## Picking a crystal from crystals of two elements by its volume per atom

Which of 14 crystals of two elements had a volume per atom of 22.41 Å³, within 1.00 Å³? To find out, we calculated the volume per atom of one candidate at a time, using PBE in the unnamed code.

The mean atomic mass of each candidate was known beforehand and is listed below.

| candidate | mean atomic mass (u) |
|---|---|
| TaRu2 (I4/mmm) | 128 |
| CuP (P4/mmm) | 47 |
| BC (Ima2) | 11 |
| GdO4 (R-3m) | 44 |
| CrI (CsCl type) | 89 |
| InAs2 (P6/mmm) | 88 |
| NaF (zinc blende) | 21 |
| NaIr2 (rutile) | 136 |
| Sr2Br (Pmmn) | 85 |
| HfO2 (Amm2) | 70 |
| K3W2 (R-3m) | 97 |
| Si4C3 (P3m1) | 21 |
| TaH4 (C2/m) | 37 |
| Ba3Lu (Cu3Au type) | 147 |

We used a trend seen in earlier results for crystals of two elements: those with a higher mean atomic mass mostly had a larger volume per atom. This guided which candidate we picked.

The search started with TaRu2. The calculation gave 15.66 Å³. Since the value was too low, the next candidate needed a higher mean atomic mass. We took Ba3Lu (147 u), which gave 50.60 Å³. Using a linear estimate from the last two results, we expected the target at a mean atomic mass of about 132 u. Among the remaining candidates, NaIr2 was nearest, at 136 u. It gave 21.45 Å³. This was the crystal we had been looking for, so the search stopped here.